**Locating the pressure at which BaSe (rock salt) reaches a set lattice parameter a**

For BaSe (rock salt), which pressure brings the lattice parameter a to 6.5190 Å, within 0.0200 Å? Each trial is an MS2 calculation in VASP. The available settings are 0, 2, 4 and 8 GPa. There are no runs at any other setting.

At 0 GPa, the result is 6.6226 Å.
Current value: too high. The physics says that pressure usually shortens the lattice parameters, so the next setting is 4 GPa, and it yields 6.4372 Å.
Draw a straight line through the last two points: it hits the target near 2.2 GPa. We take 2 GPa, the closest setting, and get 6.5211 Å.
That meets the target of 6.5190 Å within the tolerance, which ends the search.

All runs so far, in the sequence in which they were made, are collected below.

| pressure (GPa) | a (Å) |
|---|---|
| 0 | 6.6226 |
| 4 | 6.4372 |
| 2 | 6.5211 |